The biaxial strain in the (111) plane at which the maximum zone-centre phonon frequency without LO shift of AlN (zinc blende) reaches 646.3 cm⁻¹, within 3.0 cm⁻¹, is determined from PBE+D3(BJ)-ATM calculations performed with the unnamed code. Only the settings -2, -1, 0, +1 and +2 % were accessible to the calculations.

A value of 652.5 cm⁻¹ results from the initial calculation at 0 %. A value above the target is obtained, so a second point is required to establish the trend. At +2 %, 637.0 cm⁻¹ results.

The target is estimated at roughly +0.8 % by a straight line through the last two points. The calculation is performed at the nearest available setting, +1 %, giving 644.3 cm⁻¹. The result falls within the tolerance, and the search was terminated at this point.